**Determination of the biaxial strain in the (001) plane that yields a target density in FePt3 (P4/mmm)**

We determine the biaxial strain in the (001) plane at which the density of FePt3 (P4/mmm) reaches 18.40 g/cm³ to within 0.02 g/cm³, using PBEsol calculations performed with VASP 6.6.1. The set of settings at which runs were possible comprises 0, +0.75, +1.5 and +2.25 % and no others.

We begin at 0 %, which gives 18.62 g/cm³.

The current value is too high. As stretching a crystal usually lowers its density, the appropriate next setting is +1.5 %, for which the calculation returned 18.41 g/cm³.

The value thus meets the target of 18.40 g/cm³ within the stated tolerance, and the search ends here after two runs.